## Locating a given Debye temperature among crystals of three elements

Calculations with PBEsol in VASP 6.6.1 are used to find, among 12 crystals of three elements, one whose Debye temperature equals 679.9 K within 20.0 K. One candidate is calculated at a time. Values of volume per atom from earlier calculations are available for all candidates and are shown here.

| candidate | volume per atom (Å³) |
|---|---|
| In3BP4 (P-43m) | 21.175 |
| AlInSe3 (Cc) | 26.713 |
| LiBiO3 (R3c) | 11.637 |
| VWC2 (P-3m1) | 9.797 |
| Al3GaSb4 (I-42m) | 29.165 |
| ScAlSb2 (P4/mmm) | 24.232 |
| ScPdSi (P-62m) | 16.008 |
| AlNO4 (P2_1) | 11.097 |
| Y2AlN3 (P-3m1) | 12.294 |
| KAuO2 (P2_1/c) | 15.962 |
| LiAuI2 (R3m) | 31.876 |
| FeTeS (Pmn2_1) | 16.592 |

The choice of candidate is guided by earlier results for crystals of three elements: where the volume per atom is larger, the Debye temperature is mostly lower.

Calculated first, ScAlSb2 has a Debye temperature of 243.7 K. This result is too low. A crystal with a smaller volume per atom is therefore next. This is VWC2, with a volume per atom of 9.797 Å³. It gives 692.0 K. This crystal is the one that was sought, and the search ends here.